Here the target is a band gap of 1.572 eV for AgGaS2 (I-42d), within 0.006 eV, and the quantity we vary is the biaxial strain in the (110) plane. Calculations are done with r2SCAN in VASP. Keep in mind that calculations are available only at -1.6, -0.8, 0, +0.8 and +1.6 %, so the answer has to be one of these settings.

We start at 0 % and obtain 1.541 eV. Since the result lies below the target and a single run shows no trend, we add a run at +0.8 %. It gives 1.508 eV. A linear estimate from the last two points puts the target near −0.75 %. We take the closest setting, −0.8 %, and obtain 1.573 eV. This is within the tolerance, so the search stops here.

To close, the table shows all runs in the order in which they were made.

```
strain (%)	band gap (eV)
0	1.541
0.8	1.508
-0.8	1.573
```